### Targeting a given formation energy within crystals that contain scandium

The search covers 9 crystals that contain scandium, with the aim of finding a formation energy of -0.477 eV/atom (tolerance 0.090 eV/atom). Candidates were calculated one after another with r2SCAN in VASP.

The candidates and their mean nearest-neighbour distances, as obtained in earlier calculations, are as follows.

| candidate | structure | mean nearest-neighbour distance (Å) |
|---|---|---|
| ScInN2 | R-3m | 2.2780 |
| ScAl2InAs4 | P4/mmm | 2.7125 |
| ScAgTeS | Pmm2 | 2.5766 |
| Mg3ScAl3In2O12 | Cm | 1.9342 |
| Sc2TiGeO7 | Cm | 1.8360 |
| Sc3Al2InN6 | Amm2 | 2.0100 |
| Y3Sc2Al3N8 | Cm | 2.0109 |
| Sc3InN4 | Pm-3m | 2.2768 |
| Y2ScIn5N8 | Pm | 2.3146 |

The choice of candidates relied on earlier results for crystals that contain scandium, in which the formation energy is mostly higher where the mean nearest-neighbour distance is larger.

The search starts with Y3Sc2Al3N8, which gives -1.698 eV/atom.

The value lies below the target. Y2ScIn5N8, whose mean nearest-neighbour distance is larger at 2.3146 Å, was calculated next and gives -0.741 eV/atom.

This is below the target, so a crystal with a larger mean nearest-neighbour distance was chosen next: ScAgTeS, whose mean nearest-neighbour distance is 2.5766 Å. It gives -1.064 eV/atom.

ScAgTeS moved the result away from the target. The mean nearest-neighbour distance thus does not fully govern the outcome, and the search was continued. Since the value falls short of the target, ScAl2InAs4 was taken next because of its larger mean nearest-neighbour distance of 2.7125 Å. The result is -0.495 eV/atom.

This crystal meets the criterion, and the search stops here.